Finding the biaxial strain in the (0001) plane at which InSbTe2Se (R3m) has a desired mean nearest-neighbour distance

Calculations with PET-MAD-S 1.6+D3(BJ) in UPET were used to locate the biaxial strain in the (0001) plane at which the mean nearest-neighbour distance of InSbTe2Se (R3m) came to 2.890 Å, within 0.002 Å. Only the settings -4.5, -3, -1.5 and 0 % were available for the calculations.

A first calculation was performed at 0 % and yielded 2.918 Å.

Because stretching a crystal usually moves its atoms apart and the last result was too high, the search proceeded to -1.5 %. This run gave 2.904 Å.

A straight line through the last two runs reached the target at about -3.0 %. The nearest available setting, -3 %, gave 2.890 Å.

With this value within the tolerance, the search ended.